### Finding the biaxial strain in the (10-10) plane at which SiC (P6_3mc) reaches a given density

At which biaxial strain in the (10-10) plane does the density of SiC (P6_3mc) come to 3.330 g/cm³, to within 0.020 g/cm³? We answer this question with PBE calculations in the unnamed plane-wave code. Calculations are available only at the following settings: -3, -1.5, 0, +1.5 and +3 %.

A first calculation at 0 % gives a value of 3.171 g/cm³.
Because stretching a crystal usually lowers its density, a result that is too low tells us on which side of the current setting to look. The next run uses -1.5 % and yields 3.252 g/cm³.
A straight line through the last two runs reaches the target at about -2.9 %. The nearest available setting is -3 %, which gives 3.334 g/cm³.
This lies within the tolerance of the target, and the search ends here after three runs.

The table that follows records each of the preceding runs, listed in the order in which they were carried out.

| strain (%) | density (g/cm³) |
|---|---|
| 0 | 3.171 |
| -1.5 | 3.252 |
| -3 | 3.334 |